The aim was to find which of 8 tungsten vacancies has a defect formation energy of 2.499 eV, within 0.200 eV. Candidates were calculated one after another using rev-vdW-DF2 in CP2K. For each candidate, the outward shift of the neighbours has been calculated previously. The values are collected below.

```
candidate	crystal structure	defect	mean outward shift of neighbours (Å)
NbW2MoS8	Pmm2	W vacancy (site 1 of 2), cell of 23 atoms	0.032
NbWS4	Pmma	W vacancy, cell of 23 atoms	0.124
TaWTe4	P-6m2	W vacancy, cell of 23 atoms	-0.035
WMoTe4	P-6m2	W vacancy, cell of 23 atoms	-0.047
W4Si5Ge3	Amm2	W vacancy (next to 6 Ge and 4 Si), cell of 23 atoms	-0.040
WMoTe2Se2	P3m1	W vacancy, cell of 23 atoms	0.006
TaWS4	P-6m2	W vacancy, cell of 23 atoms	0.041
WS2	P6_3/mmc	W vacancy, cell of 23 atoms	0.010
```

Among tungsten vacancies, a larger outward shift of the neighbours mostly goes with a higher defect formation energy, according to earlier results. We use this to guide the search.

1. For the first candidate, the W vacancy in W4Si5Ge3, the defect formation energy came out as 2.189 eV.
2. To raise the result, the next candidate needed a larger outward shift of the neighbours. The W vacancy in TaWTe4, with -0.035 Å, gave 2.277 eV.
3. With the result below the target, we turned to the W vacancy in WMoTe2Se2, whose outward shift of the neighbours of 0.006 Å is larger. It yielded 2.603 eV.

It is therefore the crystal that was looked for. The search required three runs.